### Searching crystals that contain oxygen for a chosen cohesive energy

Goal: among 13 crystals that contain oxygen, find one whose cohesive energy is 7.8 eV/atom within 0.1 eV/atom. Method: r2SCAN calculations in the unnamed code, one candidate after another. The following table shows each candidate with its known mean atomic mass.

\begin{tabular}{lr}
\hline
candidate & mean atomic mass (u) \\
\hline
Ba2TiO4 (P4/mmm) & 55.2 \\
BaScO2F (P4/mmm) & 46.7 \\
Ta2O5 (Cmmm) & 63.1 \\
Ta2O5 (C2/m) & 63.1 \\
HfSiO4 (I4\_1/amd) & 45.1 \\
MgO2H2 (P-3m1) & 11.7 \\
ScAlMgO4 (R3m) & 22.9 \\
NiO2 (R-3m) & 30.2 \\
HfO2 (Pca2\_1) & 70.2 \\
PbZrO3 (Amm2) & 69.3 \\
ZrSiO (P4/nmm) & 45.1 \\
HfO2 (Pbca) & 70.2 \\
BaZrO3 (cubic perovskite) & 55.3 \\
\hline
\end{tabular}

Among crystals that contain oxygen, a higher mean atomic mass mostly goes with a higher cohesive energy, as earlier results show. We use this to choose among the candidates.

We start with MgO2H2, which gives 4.3 eV/atom. This is too low, so the next candidate should have a higher mean atomic mass. We take PbZrO3, whose mean atomic mass is 69.3 u. It gives 6.1 eV/atom. The result is below the target. The next choice is a crystal with a higher mean atomic mass: HfO2 (Pca2_1), at 70.2 u. It gives 7.8 eV/atom. No further crystals need to be checked, because this result is within the tolerance. This crystal is the one that was looked for.